The aim is to find the strain along [1-100] under uniaxial stress at which the mean nearest-neighbour distance of KYS2 (R-3m) reaches 2.8815 Å, within 0.0005 Å. This is determined by calculations with PBE in VASP. Runs can be performed at -1.5, 0, +1.5 and +3 %, and at no other setting.

The search starts at 0 %, with a result of 2.8801 Å. It is known that stretching a crystal usually moves its atoms apart. As the value was too low, the search moved to +3 %, and the result was 2.8826 Å.

A straight line through the last two runs reaches the target at about +1.7 %. The nearest available setting is +1.5 %, which gives 2.8814 Å. This is within the tolerance, and the search was stopped after three runs.

Table of all runs, listed in the order in which they were carried out:

<table>
<tr><th>strain (%)</th><th>mean nearest-neighbour distance (Å)</th></tr>
<tr><td>0</td><td>2.8801</td></tr>
<tr><td>3</td><td>2.8826</td></tr>
<tr><td>1.5</td><td>2.8814</td></tr>
</table>